We looked for the pressure at which the lattice parameter c of Pt9Re (P-6m2) comes to 23.05 Å, give or take 0.02 Å. All runs were done with PET-OMAD-S in UPET. Keep in mind that results exist only at 0, 3, 6 and 12 GPa.

At 3 GPa, the first result is 22.95 Å. The value so far is too low. Since pressure usually shortens the lattice parameters, the next setting to try is 0 GPa, which gives 23.06 Å. It is within the tolerance, so the search is done after two runs. An interpolation between the runs puts the exact value of 23.05 Å at about 0.27 GPa.